**Share of Ti replaced by V required for a target density of states near the Fermi level in TiCr2 (cubic Laves)**

The question is which share of Ti replaced by V brings the density of states near the Fermi level of TiCr2 (cubic Laves) to 1.04 states/eV per atom, with a tolerance of 0.04 states/eV per atom. It is answered with r2SCAN calculations in VASP 6.6.1. The available settings are limited to 0, 37.5, 62.5, 75 and 100 %.

The first run, at 0 %, gives 0.60 states/eV per atom. Starting from an extreme setting gave a value that is too low. That leaves settings on one side only, and the next run, with 37.5 %, gives 0.67 states/eV per atom. The change was in the right direction but too small. A run further on, at 75 %, gives 0.96 states/eV per atom. Moving further in the same direction to 100 % gives 1.14 states/eV per atom. No setting meets the target. 75 % and 100 % are neighbouring settings whose results bracket 1.04 states/eV per atom, but neither lies within the tolerance. The closer one is 75 %, with 0.96 states/eV per atom. A straight line between the two results reaches 1.04 states/eV per atom at about 86 %.